**Which biaxial strain in the (0001) plane gives GeC (wurtzite) the basal-plane lattice thermal conductivity at 300 K we want**

So for GeC (wurtzite), we're looking for the biaxial strain in the (0001) plane where the basal-plane lattice thermal conductivity at 300 K comes out at 222.6 W/(m K), within 4.0 W/(m K). The runs are PBEsol, done in GPAW 26.7.0. The choices are -1, 0, +1 and +2 %. Those are the only settings we can run.

Let's begin at 0 %. We get 249.9 W/(m K).
The value is too high. To see which way it moves, we need a second run. At +2 % it's 191.6 W/(m K).
Draw a straight line through the last two runs. It hits the target at about +0.9 %. The nearest setting we can use is +1 %. There we get 220.0 W/(m K).
That is inside the tolerance. We end the search after three runs.

Let's put all the runs in one table, first to last.

| strain (%) | basal-plane lattice thermal conductivity at 300 K (W/(m K)) |
|---|---|
| 0 | 249.9 |
| 2 | 191.6 |
| 1 | 220.0 |